Searching crystals of three elements for a given maximum zone-centre phonon frequency without LO shift

Which of these 11 crystals of three elements has a maximum zone-centre phonon frequency without LO shift of 318.55 cm⁻¹, within 20.00 cm⁻¹? The maximum zone-centre phonon frequency without LO shift is calculated with PBEsol in GPAW 26.7.0, one candidate at a time.

Here are the candidates together with their mean nearest-neighbour distance, as found in earlier calculations.

```json
[
  {"candidate": "Ga3InC3", "structure": "P-6m2", "mean nearest-neighbour distance (Å)": 2.0452},
  {"candidate": "Pb2TeSe", "structure": "P-4m2", "mean nearest-neighbour distance (Å)": 2.9780},
  {"candidate": "InCuF4", "structure": "C2/m", "mean nearest-neighbour distance (Å)": 2.0427},
  {"candidate": "LiBeAs", "structure": "P4/nmm", "mean nearest-neighbour distance (Å)": 2.4325},
  {"candidate": "Ta2AsP", "structure": "Imm2", "mean nearest-neighbour distance (Å)": 2.5382},
  {"candidate": "CaLiSb", "structure": "P4/nmm", "mean nearest-neighbour distance (Å)": 2.9385},
  {"candidate": "ZrTiH2", "structure": "Pmmm", "mean nearest-neighbour distance (Å)": 1.9042},
  {"candidate": "Cd2AsBr", "structure": "P3m1", "mean nearest-neighbour distance (Å)": 2.6225},
  {"candidate": "ZnCdSe2", "structure": "P3m1", "mean nearest-neighbour distance (Å)": 2.4900},
  {"candidate": "CdSnTe2", "structure": "P4/mmm", "mean nearest-neighbour distance (Å)": 3.0587},
  {"candidate": "TlBiSe2", "structure": "R-3m", "mean nearest-neighbour distance (Å)": 3.0072}
]
```

Among crystals of three elements, a larger mean nearest-neighbour distance has mostly gone with a lower maximum zone-centre phonon frequency without LO shift in earlier results. That is a useful guide for picking the next candidate. The search starts with LiBeAs, which gives 563.66 cm⁻¹. To bring the value down, a crystal with a larger mean nearest-neighbour distance is needed. Cd2AsBr, with a mean nearest-neighbour distance of 2.6225 Å, gives 210.53 cm⁻¹. A linear estimate from the last two results points to a mean nearest-neighbour distance of about 2.5644 Å. Ta2AsP, at 2.5382 Å, is the nearest of those left, and its result is 386.56 cm⁻¹. After three runs, the search ends without a match. The results so far and the rule that guided the search point to a mean nearest-neighbour distance between 2.5382 Å and 2.6225 Å, but none of the untried candidates falls in that range. The closest result was that of Ta2AsP, at 386.56 cm⁻¹.